# Crystals that contain yttrium: looking for a suitable effective electron mass

Among 15 crystals that contain yttrium, the aim was to find one whose effective electron mass is 1.911 mₑ, give or take 0.020 mₑ. Each candidate was calculated in turn with r2SCAN, using the unnamed plane-wave code.

Earlier calculations already give us the band gap for every candidate, listed here:

| candidate | band gap (eV) |
|---|---|
| YSc3InN5 (R3m) | 0.9 |
| YInN2 (P4/nmm) | 1.1 |
| YAlGaInO6 (R3) | 3.5 |
| YScInN3 (Amm2) | 1.4 |
| YSc3Al2N6 (C2) | 0.9 |
| YBiSeO2 (Cmcm) | 1.9 |
| La3YAl4O12 (Im-3m) | 3.9 |
| YCuSO (P4/nmm) | 1.9 |
| YSc2Ga2InN6 (Cm) | 1.8 |
| YScSi2O7 (C2) | 5.3 |
| Y2Ti2O7 (Fd-3m) | 3.3 |
| LaYSc8Ga2N12 (C2/m) | 0.3 |
| LuY3O6 (Cm) | 4.7 |
| Y2BeAs2Te (P-6m2) | 1.2 |
| YSc2Al2InN6 (P1) | 2.9 |

Within crystals that contain yttrium, earlier results point to a larger effective electron mass for those with a larger band gap in most cases, so I used that as a guide.

For Y2Ti2O7, the first candidate, the effective electron mass came out as 0.905 mₑ. Since the result is below the target, I picked YScSi2O7, whose band gap is larger, at 5.3 eV. It came out at 1.919 mₑ. So this is the crystal in question, and the search ended after two runs.